Among 12 crystals of three elements, a minimum direct gap of 2.22 eV, within 0.09 eV, is sought. Each candidate is calculated in turn with LDA in CP2K. Earlier calculations give the formation energy for each candidate, as follows.

| candidate | formation energy (eV/atom) |
|---|---|
| GaAl3As4 (P-43m) | -0.45 |
| BiClO (P4/nmm) | -1.38 |
| Sn2CO6 (C2) | -1.43 |
| Al2AsP (P3m1) | -0.55 |
| Sc2InN3 (Immm) | -1.57 |
| Mg2Zn3S5 (R3m) | -1.12 |
| AlB2N3 (P6_3/mcm) | -1.31 |
| ScInO3 (C2/m) | -2.79 |
| Ag3SnP7 (P2_1/m) | -0.09 |
| Al4SbAs3 (P3m1) | -0.39 |
| GaInS2 (R3m) | -0.67 |
| Zn6Te5Se (P3m1) | -0.45 |

The choice is guided by earlier results for crystals of three elements: a higher formation energy usually comes with a smaller minimum direct gap.

For AlB2N3, the first candidate, the minimum direct gap is 2.87 eV.

This is too high, so the next candidate has a higher formation energy: GaInS2, with -0.67 eV/atom. It gives 0.82 eV.

The last two results, joined by a straight line, suggest a formation energy of about -1.11 eV/atom. The nearest candidate still available is Mg2Zn3S5 at -1.12 eV/atom. It gives 2.17 eV.

The result is within the tolerance. This crystal is the one sought, found after three runs.